At what pressure does ReWTe4 (P-6m2) reach a density of 10.2 g/cm³, within 0.1 g/cm³? I worked it out with rev-vdW-DF2 calculations in VASP 6.6.1. The only settings I can do runs at are 0, 1.5, 3 and 6 GPa.

My first run was at 1.5 GPa, which gives 9.9 g/cm³. The result so far is too low, and pressure raises the density. That points to 6 GPa, and the run there gave 10.7 g/cm³.

Linearly, the last two runs point to about 3.2 GPa. I used 3 GPa, the nearest available setting, which comes out at 10.2 g/cm³. That is within the tolerance, so I stopped there.

For reference, this is the full list of runs, in the order they were done.

| pressure (GPa) | density (g/cm³) |
|---|---|
| 1.5 | 9.9 |
| 6 | 10.7 |
| 3 | 10.2 |